At which biaxial strain in the (0001) plane does the density of TaNbC2 (R-3m) come to 10.49 g/cm³, within 0.02 g/cm³? This is answered with calculations in SIESTA 5.4.2, using PBE. Runs can be carried out at 0, +1.2, +2.4 and +3.6 % and at no other settings.

The first setting tried is 0 %. The calculation gives 10.97 g/cm³. The current value is too high. From physics, stretching a crystal usually lowers its density. The search therefore moves to +1.2 %. This run gives 10.81 g/cm³.

By a linear estimate, the target lies at about +3.6 %. We take the nearest available setting, +3.6 %. The result is 10.49 g/cm³. The result falls inside the tolerance. The search is complete.